### The biaxial strain in the (10-10) plane at which TiMoN2 (P-6m2) reaches a chosen volume per atom

At which biaxial strain in the (10-10) plane does TiMoN2 (P-6m2) have a volume per atom of 9.255 Å³, within 0.020 Å³? To find out, we run PBEsol calculations in GPAW at several settings. Calculations are available only at -3, -2, -1 and 0 %, so the answer has to be chosen from among these settings.

At 0 %, the first run gives a value of 9.651 Å³.

The result up to now is too high. It is known that stretching a crystal usually gives it more volume, so the setting should be changed in that sense, and we therefore try −1 %, obtaining 9.514 Å³.

A linear estimate based on the last two runs gives about −2.9 %. The nearest possible setting, −3 %, yields 9.249 Å³.

Since this lies within the tolerance of the target value, we stop here, having made three runs in total.